# Determination of the strain along [0001] under uniaxial stress required for a given density of TaCo3 (R-3m)

Calculations with EAM, carried out in LAMMPS, are used to find the strain along [0001] under uniaxial stress at which TaCo3 (R-3m) has a density of 11.955 g/cm³, to within 0.010 g/cm³. At settings other than 0, +1.5, +3 and +4.5 %, no runs could be done.

A first run is made at +4.5 %. It gives 11.864 g/cm³.

The current result is too low, and stretching a crystal usually lowers its density. This fixes the side on which the next setting is chosen. At +3 % the calculation gives 11.953 g/cm³. Since this value satisfies the tolerance, the search terminates after two runs.